Effect of pressure on the mean nearest-neighbour distance of ScB2 (P6/mmm)

Calculations with PBEsol in VASP locate the pressure that brings the mean nearest-neighbour distance of ScB2 (P6/mmm) to 1.9872 Å, within 0.0030 Å. Results are available solely for 0, 5, 10, 15 and 20 GPa.

The search starts at 0 GPa, with 2.0412 Å. The value so far is too high. Since pressure usually brings the atoms closer together, the next run uses 5 GPa, which gives 2.0256 Å. By a straight line through the two latest runs, the target lies at about 17.3 GPa, so 15 GPa is next, giving 1.9983 Å. A linear estimate places the target at about 19.1 GPa. The run at the nearest setting, 20 GPa, yields 1.9862 Å. This meets the target within the tolerance and concludes the search.